The biaxial strain in the (001) plane is sought at which the phonon-limited hole mobility at 300 K of MgZnTe2 (P-4m2) reaches 138 cm²/(V s), within 5 cm²/(V s). This is answered by calculations with PBEsol in Quantum ESPRESSO 7.5. Mobilities combine HSE06 bands (VASP) with GGA electron–phonon couplings (Quantum ESPRESSO). Runs are possible only at -4.5, -3, -1.5 and 0 %.

A first run at -4.5 % gives 172 cm²/(V s).

Too high a value was returned by the first run. That run had been made at an extreme setting. For this reason the remaining candidates all lie on one side, and -3 % is taken next. The result is 141 cm²/(V s). This lies within the tolerance of the target. The search is finished after two runs.